At which biaxial strain in the (0001) plane does the volume per atom of Ga2TeSe (P6_3mc) reach 27.11 Å³, within 0.10 Å³? Calculations with r2SCAN+rVV10 in the unnamed code answer this. We can compute the crystal only at -3, -1.5, 0, +1.5 and +3 %.

At 0 %, the calculation returns 27.48 Å³.

The value so far is too high. Since stretching a crystal usually gives it more volume, the next run moves to -1.5 %, which gives 26.89 Å³.

Between -1.5 % and 0 %, which are adjacent settings, the result passes through 27.11 Å³ somewhere, but neither setting lands close enough. -1.5 % gets nearest, at 26.89 Å³. A straight-line estimate places the crossing at about -0.9 %.